Finding the share of Al replaced by Sc that gives AlGaO3 (R-3) its target lattice parameter c

At which share of Al replaced by Sc does the lattice parameter c of AlGaO3 (R-3) hit 13.41 Å, within 0.03 Å? We find out by running SevenNet-l3i5 calculations in SevenNet. The settings available for runs are 0, 25, 50, 75 and 100 %, and only those.

Starting point: 75 %, which gives 13.81 Å.

Since the result is too high and a single run gives no direction, we add a run at 25 %, which gives 13.51 Å.

The straight line through the two most recent runs hits the target around 8 %. At 0 %, the nearest available setting, we get 13.39 Å.

Good enough: it is inside the tolerance band around 13.41 Å, so no further runs are needed.